Using GLLB-SC in GPAW, we calculate the minimum direct gap of 11 crystals of space group Pmm2 one by one until one reaches 4.87 eV within 0.20 eV. The structures used here had been relaxed with PBEsol. Known mean atomic masses of the candidates:

| candidate | mean atomic mass (u) |
|---|---|
| MgZnSeS | 50 |
| AlGaSbP | 62 |
| MgZr2PbS6 | 61 |
| Mg3ZnSeS3 | 39 |
| BaSrZr2O6 | 50 |
| ZrSnPb2O6 | 72 |
| HfSnPb2O6 | 81 |
| ZnCdSeS | 72 |
| Be2Cd4Te5Se | 99 |
| SrTi2PbO6 | 49 |
| Zr3HfO8 | 48 |

Earlier results for crystals of space group Pmm2 show that those with a higher mean atomic mass mostly have a smaller minimum direct gap. This guides the choice. Starting with HfSnPb2O6, we obtain a minimum direct gap of 4.35 eV. Too low. We move to a lower mean atomic mass and take ZnCdSeS (72 u), which gives 2.05 eV. The result for ZnCdSeS runs against the rule of thumb, showing that mean atomic mass is not the only factor. We continue. Since the value is too low, we pick SrTi2PbO6, whose mean atomic mass is lower at 49 u. The result is 3.76 eV. This is too low, so next is a crystal with a lower mean atomic mass: Mg3ZnSeS3, with 39 u. It gives 4.82 eV. This is the crystal that was looked for, and the search ends.